Which biaxial strain in the (001) plane gives Co6NiPd (Pm) a mean nearest-neighbour distance of 2.463 Å within 0.003 Å? Runs with PET-OMat-S in UPET 0.3.1 answer this. The available settings are limited to -4.5, -3, -1.5 and 0 %.

Starting at -3 %, the result is 2.442 Å. Current value: too low. Because stretching a crystal usually moves its atoms apart, the search moves to 0 % and obtains 2.478 Å.

A straight line through the last two runs reaches the target at about -1.3 %. The nearest available setting, -1.5 %, gives 2.465 Å. That matches 2.463 Å within tolerance, and the search stops here, after three runs.